Using PBE in FLEUR, we look for the pressure at which the band gap of CaMg3H8 (Immm) equals 2.48 eV to within 0.01 eV. Keep in mind that the geometries come from a PBEsol relaxation carried out beforehand. Keep in mind that calculations are available only at 0, 1.5, 3, 4.5 and 6 GPa, so the answer has to be one of these settings.

The calculation at 0 GPa comes out at 2.75 eV. Result of the first run, at an extreme setting: too high. Settings on one side are therefore excluded, and 1.5 GPa is run next. It gives 2.69 eV. From the last two runs, a linear estimate gives roughly 6.7 GPa. The closest available choice is 6 GPa, where we find 2.48 eV. That is close enough to the target of 2.48 eV, and the search ends after three runs.